**Finding the biaxial strain in the (001) plane at which LuTa2InO8 (P2) reaches a target band gap**

At which biaxial strain in the (001) plane does the band gap of LuTa2InO8 (P2) reach 5.34 eV, within 0.01 eV? This question is answered by calculations with HSE06@PBE in GPAW 26.7.0. Structural relaxation was carried out beforehand, with r2SCAN. Runs are available at -1.5, 0, +1.5 and +3 % and at no other settings.

The run at 0 % serves as a starting point and gives 5.52 eV.

The result exceeds the target. With only one run, the direction is not yet known, so +1.5 % is tried next, giving 5.43 eV.

The last two runs suggest, by a linear estimate, a setting of about +3.0 %. The closest one available is +3 %, and it yields 5.34 eV.

This agrees with the target of 5.34 eV within the tolerance, which concludes the search after three runs.